This search uses PBE in VASP 6.6.1 to calculate the maximum zone-centre phonon frequency without LO shift of 11 crystals that contain lithium, one at a time, until one comes to 330 cm⁻¹ within 20 cm⁻¹.

Earlier calculations already give the volume per atom of each candidate:

```
candidate  structure  volume per atom (Å³)
Li2TaSbO6        R-3                 10.80
Li3Mg2          C2/m                 20.71
CsLiS       P6_3/mmc                 28.26
Li2O           Pn-3m                 12.11
LiAlSe2          R3m                 23.76
LiGaC       P6_3/mmc                 12.59
LiInO2      I4_1/amd                 11.39
Li6BrClO2     P4/mmm                 12.20
LiGa2Ru      Heusler                 13.96
Li6BiP         P-6m2                 17.84
Li2NbBiO6       Amm2                 15.38
```

Previous results for crystals that contain lithium point to a simple pattern. Where the volume per atom is larger, the maximum zone-centre phonon frequency without LO shift is mostly lower, and the search follows that.

Candidate one is LiGa2Ru, and it gives 384 cm⁻¹.

The result is above the target. Moving to a larger volume per atom, we try Li2NbBiO6 (15.38 Å³), which gives 843 cm⁻¹.

Against the rule of thumb, Li2NbBiO6 took the result further from the target. Clearly volume per atom is not the whole story, and we continue. To bring the result down, a crystal with a larger volume per atom is chosen, namely CsLiS at 28.26 Å³, and it yields 321 cm⁻¹.

This is the crystal we were looking for, found after three runs.